Matching a desired Young's modulus within a set of crystals that contain gallium

Here we search 15 crystals that contain gallium for one with a Young's modulus of 255 GPa, accepting a deviation of 10 GPa. The calculations, made one candidate at a time, use rev-vdW-DF2 in CP2K. Before we begin, it is helpful to see the volume per atom of each candidate. The values in the table come from earlier calculations.

```
candidate,structure,volume per atom (Å³)
LuGa3,Cu3Au type,18.339
GaInN2,P-4m2,13.857
GaN,rock salt,9.778
GaN,zinc blende,11.803
GaRu,CsCl type,13.877
AlGaIn2Te4,P3m1,34.328
ScGaN2,R-3m,10.557
Sc3GaC,Pm-3m,17.687
Sc3GaGe,Pm-3m,24.974
LiGaS2,I-42d,20.238
GaAlN2,P-4m2,11.189
AlGaSbAs,R3m,27.029
GaAs,zinc blende,23.815
Ga2Te2Se,R-3m,25.821
Sc3GaSi,Pm-3m,24.146
```

Among crystals that contain gallium, a larger volume per atom has mostly gone together with a lower Young's modulus in earlier results. This helps us decide which candidate to try next.

1. The first candidate is Ga2Te2Se, with a calculated Young's modulus of 33 GPa.
2. Because this is too low, the next run is for ScGaN2, a crystal with a smaller volume per atom (10.557 Å³). It yields 252 GPa.

This crystal meets the target within the tolerance, which concludes the search.